The question was which of 14 films that contain mercury has an electron affinity of 3.97 eV, to within 0.03 eV. I calculated the electron affinity for one candidate at a time with PBEsol in the unnamed plane-wave code. Here are the band gaps of the candidates, as known from previous calculations:

```
candidate             crystal structure                    film  band gap (eV)
MgCdHg3S5(100)                     Imm2                   6.2 Å           0.91
MgHgS2(010)                          Cm                   6.2 Å           1.86
Be2CdHgS4(11-20)                   P3m1                   5.6 Å           2.05
Zn3Hg2Se5(100)                     Imm2                   8.2 Å           1.19
Hg5Te2Se2S(11-20)                   R3m                   8.8 Å           0.60
Zn2CdHg3Se3S3(10-10)               P31m                  12.4 Å           0.99
Zn2CdHgS4(11-20)                   P3m1                   3.9 Å           2.39
ZnCd2Hg2S5(010)                      Cm                   6.1 Å           1.42
HgZnTe2(11-20)                      R3m                   8.9 Å           1.10
MgHgTe2(110)                      I-42d                   9.1 Å           1.48
Cd4HgTe5(100)                       I-4                  15.4 Å           0.75
ZnHg4Te4Se(11-20)                   R3m                   9.0 Å           0.74
ZnHgS2(10-10)                    P6_3mc                   6.8 Å           0.96
HgGeS(11-20)                          –  9 Å, Ge at the surface           0.51
```

Among films that contain mercury, a larger band gap usually goes with a smaller electron affinity, at least in earlier results. That steered which candidates I picked.

I started with MgCdHg3S5(100), which came out at 4.52 eV. That is too high, so the next candidate had a larger band gap: Be2CdHgS4(11-20), at 2.05 eV. It gave 3.96 eV. This crystal fits the target, so no further candidates needed checking.